Dependence of the volume per atom of Ti2N2O (Cc) on biaxial strain in the (001) plane

The question addressed is at which biaxial strain in the (001) plane the volume per atom of Ti2N2O (Cc) comes to 10.443 Å³, within 0.020 Å³. It is answered with PET-OMat-S calculations in UPET 0.3.1. Calculations can be carried out at -3.6, -2.4, -1.2 and 0 % and at no other settings.

A first run is made at 0 % and gives 10.609 Å³.
Because stretching a crystal usually gives it more volume, and the value so far is too high, the search was moved to -1.2 %. A value of 10.456 Å³ was found.
This is within the tolerance, and the search ends after two runs.